We set out to find which biaxial strain in the (111) plane gives ScSe (rock salt) a volume per atom of 19.244 Å³, within 0.030 Å³, by calculating with WC in GPAW. The choice is limited, as the calculations can be carried out only at -4.5, -3, -1.5 and 0 %.

At -4.5 %, the starting point, the result is 19.017 Å³. At this point the value is too low. It is well established that stretching a crystal usually gives it more volume, so -3 % is the sensible next step. It gives 19.253 Å³. This falls within the tolerance of the target, and the search ends after two runs.